Solution sheet: biaxial strain in the (001) plane and the density of AlCu3 (Pmmn)

Task: find the biaxial strain in the (001) plane at which AlCu3 (Pmmn) has a density of 7.56 g/cm³, within 0.01 g/cm³. The runs use PET-OMat-S in UPET 0.3.1. The available settings are -3, -2, -1 and 0 %, and no others.

The calculation at 0 % comes first. It gives 7.31 g/cm³. The result is too low. Recall that stretching a crystal usually lowers its density. We therefore try −2 % and get 7.48 g/cm³.

A linear estimate from the last two runs gives about −2.9 %. The closest setting we can use is −3 %. The result is 7.56 g/cm³. This meets the target 7.56 g/cm³. No further runs are needed.